**Mean nearest-neighbour distance of CaF2 (fluorite) as a function of share of Ca replaced by Cd**

The target is a mean nearest-neighbour distance of 2.358 Å for CaF2 (fluorite), with a tolerance of 0.001 Å. The setting varied is share of Ca replaced by Cd, and each point is calculated with vdW-DF-cx in SIESTA 5.4.2. No settings other than 0, 25, 50, 75 and 100 % can be run.

The first run, at 50 %, gives 2.345 Å. The value is below the target. To see the direction of change, the next run is at 100 %, which gives 2.329 Å. A straight line through the last two runs reaches the target at about 9 %. The nearest available setting is 0 %, which gives 2.358 Å. With the result this close to 2.358 Å, within the tolerance, no further runs are needed. The search took three runs.

The runs, in the order in which they were made:

```
share replaced (%)  mean nearest-neighbour distance (Å)
50                                                2.345
100                                               2.329
0                                                 2.358
```